Matching a target bulk modulus within a set of crystals that contain titanium

Goal: a bulk modulus of 145.69 GPa, within 6.00 GPa. Candidates: 11 crystals that contain titanium. Method: SevenNet-l3i5 in SevenNet 0.13.0, one candidate per run.

Each candidate's volume per atom has been calculated before. The values are listed below.

| candidate | volume per atom (Å³) |
|---|---|
| Ba2TiMnO6 (P4/mmm) | 12.98 |
| Zr2Hf2TiO10 (R-3m) | 10.80 |
| ZrHfTi2Pb4O12 (I4mm) | 14.15 |
| ZrTi2C (Cmmm) | 15.90 |
| HfTiH2 (Pm) | 11.35 |
| Hf2TiVO8 (P-1) | 11.58 |
| Ti3VN4 (Pm-3m) | 9.46 |
| HfTiO2 (P-6) | 11.25 |
| Ti3Nb3Si2C4 (P3m1) | 12.66 |
| Sr2TiPbO6 (Fm-3m) | 13.94 |
| ZrTiPb2O6 (P4/mmm) | 13.80 |

Earlier results for crystals that contain titanium give a useful rule. A larger volume per atom mostly comes with a lower bulk modulus. So the volume per atom guides the choice.

We start with Ti3Nb3Si2C4. The result is 192.24 GPa.

Since the result is too high, we choose a crystal with a larger volume per atom. This is ZrHfTi2Pb4O12, at 14.15 Å³. Its result is 89.69 GPa.

A straight line through the last two results puts the target at a volume per atom of about 13.34 Å³. Of the remaining candidates, Ba2TiMnO6 comes nearest (12.98 Å³). It gives 146.65 GPa.

Ba2TiMnO6 gives 146.65 GPa. This is within the tolerance, so the search ends here after three runs.